### The Young's modulus across crystals that contain oxygen: a search for a set value

Among 10 crystals that contain oxygen, one with a Young's modulus of 157.68 GPa to within 3.00 GPa is sought. Candidates are calculated one after another, using PBEsol in VASP.

The formation energy of each candidate is known from earlier calculations and is listed below.

| candidate | formation energy (eV/atom) |
|---|---|
| LaAlPbO4 (I4mm) | −2.69 |
| MgZnCdSnO4 (Pmmm) | −1.37 |
| SrAs2O6 (P-31m) | −1.90 |
| Ba2ZrHfO6 (Fm-3m) | −3.44 |
| Sr3CaO4 (Pm-3m) | −2.86 |
| ZnIn4CdO8 (F-43m) | −1.55 |
| Li3AuO (Pm-3m) | −1.19 |
| Y2ScAlO6 (P-6m2) | −3.50 |
| ScGaCu2O4 (R-3m) | −1.90 |
| KLaZr2O6 (Pmm2) | −3.31 |

For crystals that contain oxygen, earlier results indicate that the Young's modulus is mostly lower where the formation energy is higher. This trend is used to select the next candidate. LaAlPbO4 is calculated first. Its Young's modulus is 164.58 GPa. This is above the target, so a crystal with a higher formation energy is taken next: SrAs2O6, with a formation energy of −1.90 eV/atom. It gives 158.13 GPa. With this result the target of 157.68 GPa is met within the tolerance, and the search among the crystals ends here.